At which thickness of a film with (010) faces does the density of states near the Fermi level of TaNbP2 (Pmm2) reach 0.42 states/eV per atom, within 0.02 states/eV per atom? This was determined by r2SCAN calculations in VASP. Results can be obtained at 5, 8.3, 11.6 and 14.9 Å, but not at intermediate or further settings.

The value obtained at 5 Å, the starting point, is 0.82 states/eV per atom.

The value from the first run, taken at an end of the range, was too high. Since the search cannot go further in that direction, it proceeds to 8.3 Å, where the value is 0.54 states/eV per atom.

Continuing beyond the last setting to 11.6 Å gives 0.42 states/eV per atom, as the previous step had not gone far enough.

The result is within the tolerance, so no further runs are needed. The search required three runs in total.